**Which strain along [001] under uniaxial stress brings AgSbS2 (C2/c) to the wanted effective hole mass**

You wanted to know at which strain along [001] under uniaxial stress AgSbS2 (C2/c) has an effective hole mass of 0.942 mₑ, to within 0.010 mₑ. I ran PBE in SIESTA 5.4.2 at several settings to find out. These calculations start from structures that had already been relaxed with r2SCAN. The setup allows runs at -0.75, 0, +0.75 and +1.5 %, but not at any other setting.

At +1.5 %, the first result was 0.912 mₑ. After the first result came back too low at an end of the range, the search could only go one way. +0.75 % was next in line and returned 0.987 mₑ. Neither of the adjacent settings +0.75 % and +1.5 % gets within the tolerance, although 0.942 mₑ lies between what they give. The best of them is +1.5 %, with 0.912 mₑ. By linear interpolation the target would be reached at about +1.20 %, which is not one of the available settings.